## The birefringence of ScAlGa2O6 (R3) and the biaxial strain in the (0001) plane needed to reach a given value

We now ask at which biaxial strain in the (0001) plane the birefringence of ScAlGa2O6 (R3) reaches -0.049, to within 0.001, and we answer this with calculations using PBEsol in VASP 6.6.1. Here the choice is limited: a run can be performed at -2.25, -1.5, -0.75 and 0 %, and at no other setting.

Starting at −1.5 %, we obtain -0.039. Since the result is too high and one point does not reveal the direction, we try 0 % next and obtain -0.058.

By a linear estimate from the last two runs, the target should lie at about −0.71 %. The run at −0.75 %, the nearest setting available, gives -0.049. Since this is within the tolerance of the target, the search ends at this point.